This search looks for the strain along [100] under uniaxial stress that brings the density of states near the Fermi level of Ta3NbP4 (Pm) to 0.38 states/eV per atom, to within 0.01 states/eV per atom, using LDA calculations in VASP 6.6.1. The crystal structures were relaxed beforehand with a different method, PBE. The set of permitted settings is limited to -2.4, -1.2, 0, +1.2 and +2.4 %.

At 0 %, the first run yields 0.40 states/eV per atom.

The value is above the target, and the direction is not yet known. A second run is made at −1.2 %, giving 0.38 states/eV per atom.

The target of 0.38 states/eV per atom is met within the tolerance after two runs.